Which of 15 crystals that contain zinc has a band gap of 5.1 eV, within 0.2 eV? The candidates were calculated one at a time with r2SCAN in VASP to answer this. The calculations start from structures that had already been relaxed with PBEsol. The mean atomic mass, already known for each candidate, is listed in the following table.

```
candidate         structure  mean atomic mass (u)
Hf4ZnAu                C2/m                162.72
LuZnSn         half-Heusler                119.69
Mg3ZnSi2O8           Pmc2_1                 23.03
Zn2SO                P4/mmm                 44.70
ZnCu2O4              I4_1/a                 36.64
MgZn2Hg2Te3S2            Pm                100.32
ZnSO4                 F-43m                 26.91
Zn3NCl3               Pm-3m                 45.21
MgZn4O5               I-4m2                 36.58
Sc2ZnO4                 R3m                 31.33
MgZn3O4                  Pm                 35.56
MgZnCd2Se4             P3m1                 78.80
Zn4SiSnO8               I-4                 38.31
TiZn2Pd              P4/mmm                 71.26
MgZn2CdSe2S2             Cm                 61.19
```

Since earlier results for crystals that contain zinc mostly pair a higher mean atomic mass with a smaller band gap, candidates were chosen with this in mind.

The search begins with Sc2ZnO4, which gives a band gap of 3.2 eV. Being too low, the result leads to Mg3ZnSi2O8, a candidate with a lower mean atomic mass of 23.03 u. Its calculation gives 4.9 eV. This crystal meets the target within the tolerance and ends the search.